We look for a crystal among 12 crystals that contain fluorine whose volume per atom is 19.2 Å³, within 0.3 Å³. The volume per atom is calculated with LDA, using VASP 6.6.1, for one candidate after the other. For every candidate, the mean atomic mass is already known. It is given in the following table.

```json
[
  {"candidate": "ZnCuF4", "structure": "Cmmm", "mean atomic mass (u)": 34.15},
  {"candidate": "W2F5", "structure": "C2/c", "mean atomic mass (u)": 66.10},
  {"candidate": "ZrCoF6", "structure": "Fm-3m", "mean atomic mass (u)": 33.02},
  {"candidate": "Cs2NaScF6", "structure": "Fm-3m", "mean atomic mass (u)": 44.78},
  {"candidate": "RbLaF4", "structure": "R-3m", "mean atomic mass (u)": 50.06},
  {"candidate": "LiAgF2", "structure": "I4_1/amd", "mean atomic mass (u)": 38.20},
  {"candidate": "CsInF3", "structure": "Fm-3m", "mean atomic mass (u)": 60.94},
  {"candidate": "LiFeF3", "structure": "Cmc2_1", "mean atomic mass (u)": 23.96},
  {"candidate": "BaScO2F", "structure": "P4/mmm", "mean atomic mass (u)": 46.66},
  {"candidate": "NaInF4", "structure": "R-3m", "mean atomic mass (u)": 35.63},
  {"candidate": "ZnCdF4", "structure": "Cmmm", "mean atomic mass (u)": 42.30},
  {"candidate": "Cs2SnF6", "structure": "P-3m1", "mean atomic mass (u)": 55.39}
]
```

For crystals that contain fluorine, a higher mean atomic mass has mostly gone together with a larger volume per atom in earlier results, and this helps us decide which candidate to try.

We begin with Cs2NaScF6. Its volume per atom comes out as 15.8 Å³.

The value falls short of the target, so we go to a higher mean atomic mass. For CsInF3 (mean atomic mass 60.94 u), the result is 19.1 Å³.

The search ends here, as this crystal matches what we were looking for.